We have 9 crystals of space group P-42m. We want one whose minimum optical phonon frequency is 48.13 cm⁻¹, give or take 2.00 cm⁻¹. Candidates are calculated one by one with LDA in CP2K 2026.2. The mean atomic mass of each candidate is known in advance. Here it is.

```
candidate   mean atomic mass (u)
Ga2InSbN4                   54.0
Ga4SbAsP2                   67.2
Tl5CuSe8                   122.7
Si5GeSn2                    56.3
CaCdHg6S8                  100.8
Al4SbAsP2                   45.8
AlGaB2As4                   52.3
Al4Bi2SbAs                  90.3
In4SbAsP2                   89.7
```

Earlier results for crystals of space group P-42m show a pattern. Those with a higher mean atomic mass mostly have a lower minimum optical phonon frequency. This guides our choice. Start with Tl5CuSe8. The calculated minimum optical phonon frequency is 26.53 cm⁻¹. Too low. The next candidate should have a lower mean atomic mass. We take CaCdHg6S8 (100.8 u), which gives 20.00 cm⁻¹. This goes the wrong way. CaCdHg6S8 breaks the rule of thumb, which shows that the mean atomic mass alone does not decide. The search continues. A lower mean atomic mass should bring the value up. So we try Ga4SbAsP2, at 67.2 u. The result is 71.07 cm⁻¹. A straight line through the last two results puts the target at a mean atomic mass of about 82.3 u. Of the candidates left, In4SbAsP2 comes nearest, at 89.7 u, and it gave 48.74 cm⁻¹. This is the crystal we were looking for.